Starting from 13 crystals that contain lanthanum, candidates were calculated one by one with MACE-MPA-0 in MACE 0.3.16 to find one with a shear modulus of 35 GPa, within 3 GPa. The table below lists the mean nearest-neighbour distance of the candidates, taken from earlier calculations.

| candidate | mean nearest-neighbour distance (Å) |
|---|---|
| Ba2LaInCu2O7 (Pmm2) | 2.169 |
| La3ScN (Pm-3m) | 2.796 |
| La2Zn3Pt3 (Amm2) | 2.734 |
| LaLuB8 (Pmc2_1) | 1.917 |
| LaBi (rock salt) | 3.338 |
| LaScSi2O7 (C2) | 1.748 |
| La2YScO6 (Pm) | 2.162 |
| LaCeO3 (P3m1) | 2.411 |
| La2O3 (P-3m1) | 2.441 |
| La4Al3GaO12 (R-3) | 2.035 |
| LaYH2O4 (P-1) | 1.644 |
| NaLaRu2O6 (Imm2) | 2.076 |
| KLaRu2O6 (Amm2) | 2.126 |

In earlier results for crystals that contain lanthanum, those with a larger mean nearest-neighbour distance mostly had a lower shear modulus, and this trend guided the search.

1. La4Al3GaO12 was taken as the first candidate. Its shear modulus was 97 GPa.
2. To bring the value down, a larger mean nearest-neighbour distance was needed. La3ScN, with a mean nearest-neighbour distance of 2.796 Å, came next and gave 30 GPa.
3. A straight line through the last two results put the target at a mean nearest-neighbour distance of about 2.739 Å. Of the crystals left, La2Zn3Pt3 came nearest (2.734 Å), and it gave 23 GPa.
4. Contrary to the rule of thumb, La2Zn3Pt3 took the value further from the target. The mean nearest-neighbour distance alone did not decide the outcome, and the search went on. Being too low, this pointed to a crystal with a smaller mean nearest-neighbour distance. The choice was La2O3, with 2.441 Å, and it gave 33 GPa.

With this, the crystal matching 35 GPa had been found, after four runs.